## A target band gap among crystals of four elements

Which of 9 crystals of four elements has a band gap of 1.6 eV, within 0.1 eV? The band gap is calculated with DD-RSH-CAM in the unnamed code, one candidate at a time. The crystal structures were relaxed beforehand with HSE06.

The known mean atomic masses of the candidates are listed below.

```
candidate           mean atomic mass (u)
YCuSO (P4/nmm)                      50.1
LaYGa2O6 (R32)                      46.3
Ga2CuPSe2 (I-4m2)                   65.3
Ga2CuPS2 (I-4m2)                    49.7
GaInCu2S4 (I-4)                     55.0
ScIn2Cu3O6 (C2/m)                   46.8
YCuSeO (P4/nmm)                     61.9
Sc2InCu3O6 (C2/m)                   40.9
ZnGa2SiAs4 (I-42m)                  66.6
```

The choice rests on earlier results for crystals of four elements, in which a higher mean atomic mass mostly comes with a smaller band gap.

ScIn2Cu3O6 comes first. Its band gap is 3.2 eV. That lies above the target. Choosing a higher mean atomic mass leads to GaInCu2S4, at 55.0 u, which gives 2.2 eV. Linear estimate from the last two results: a mean atomic mass of about 59.9 u. The closest remaining candidate is YCuSeO, at 61.9 u, giving 3.0 eV. Contrary to the rule of thumb, YCuSeO lands further from the target. Mean atomic mass alone does not decide the outcome, and the search continues. Since the value is too high, ZnGa2SiAs4 follows, with its higher mean atomic mass of 66.6 u. The result is 1.7 eV. This crystal meets the target within the tolerance, which ends the search.